**Finding the share of S replaced by Br at which As2S3 (P2_1/c) has the desired maximum gap near the Fermi level**

Runs with rVV10 in the unnamed plane-wave code were used to locate the share of S replaced by Br at which the maximum gap near the Fermi level of As2S3 (P2_1/c) equals 1.649 eV to within 0.050 eV. The set of possible settings is fixed: 0, 2.78, 4.17 and 8.33 %.

I started at 8.33 %, which gives 0.737 eV. The first result, taken at the outermost setting, was under the target. The search can only move one way from there, so 4.17 % followed, giving 1.078 eV. The change was in the right direction but fell short, so I continued to 0 %, which gives 1.651 eV. This is close enough to 1.649 eV, and the search ends after three runs. Interpolated, the exact target of 1.649 eV corresponds to about 0.01 %.